The aim is to find the pressure at which the minimum optical phonon frequency of GeSb2S4 (R3m) reaches 47.50 cm⁻¹, within 0.90 cm⁻¹. This is determined by calculations with r2SCAN+rVV10 in the unnamed code. Results may be obtained at 0, 1.5, 3 and 6 GPa, but not at intermediate or other settings.

At 6 GPa, the first run yields 59.16 cm⁻¹. At the limit of the range the value obtained was higher than required. The search therefore moves inward to 3 GPa, for which the calculation gives 52.81 cm⁻¹. A straight line through the last two runs reaches the target at about 0.5 GPa. The nearest available setting, 0 GPa, gives 40.98 cm⁻¹. The straight line through the two most recent points crosses the target at about 1.7 GPa. A run at 1.5 GPa, the nearest available setting, gives 47.81 cm⁻¹. This satisfies the tolerance. In total the search comprised four runs.